At which biaxial strain in the (100) plane does the band gap of Al3GaSb3As (Cm) reach 0.261 eV, within 0.040 eV? Calculations with LDA in SIESTA should answer this. Only a fixed set of settings can be run here: -2, -1, 0, +1 and +2 %.

Run one is at 0 % and yields 0.470 eV.
That is too high. One run alone does not tell which way to go, so the next is at −1 %. It gives 0.549 eV.
A straight line through the last two runs reaches the target at about +2.6 %. The nearest available setting is +2 %, which gives 0.192 eV.
Going by a straight line through the last two results, the target should be near +1.4 %. At +1 %, the nearest setting, we get 0.377 eV.
The search ends without a match. The target of 0.261 eV falls between the results for +1 % and +2 %, two neighbouring settings, and neither result is close enough. +2 % comes nearest with 0.192 eV. Interpolating linearly puts the target at about +1.6 %.